The question for BN (wurtzite) is this: at which biaxial strain in the (0001) plane does its volume per atom come to 6.136 Å³, within 0.030 Å³? Calculations with PBE in VASP 6.6.1 will tell us. We should keep in mind that runs are possible only at -3, -1.5, 0, +1.5 and +3 %.

We begin at 0 %, where the calculation yields 5.973 Å³.

So far the result is too low. Physics tells us that stretching a crystal usually gives it more volume, and following that hint we move to +1.5 %, where the value comes out at 6.143 Å³. The result therefore lies close enough to the target of 6.136 Å³, and we stop after two runs.